# Finding the biaxial strain in the (0001) plane at which BN (P6_3/mmc) reaches a target band gap

We want a band gap of 4.285 eV for BN (P6_3/mmc), within 0.020 eV. The setting to change is the biaxial strain in the (0001) plane. All runs are r2SCAN calculations in VASP. The atomic positions and cells had been relaxed with rev-vdW-DF2 before these runs. The choice is limited to -2, -1, 0, +1 and +2 %. A run at a setting in between is not possible.

We start at 0 %. The result is 4.119 eV.

The value is too low. We do not yet know the direction, so a second run is made at −2 %. The result is 4.298 eV.

That is within the tolerance, so the search stops here.